We want to find the biaxial strain in the (110) plane at which Si (diamond) has a mean nearest-neighbour distance of 2.332 Å, allowing 0.003 Å either way. Each run is a calculation with PBEsol in VASP. Runs are available at -1.6, -0.8, 0, +0.8 and +1.6 % and at no other settings.

The first run, at -1.6 %, gives 2.327 Å.

It helps to recall that stretching a crystal usually moves its atoms apart. With the value too low, this points us toward -0.8 %, which gives 2.340 Å. This search does not succeed. The neighbouring settings -1.6 % and -0.8 % give results on either side of the target of 2.332 Å, but both are outside the tolerance. The closer result belongs to -1.6 %, at 2.327 Å. Joining the two results with a straight line, we would expect the target at about -1.29 %.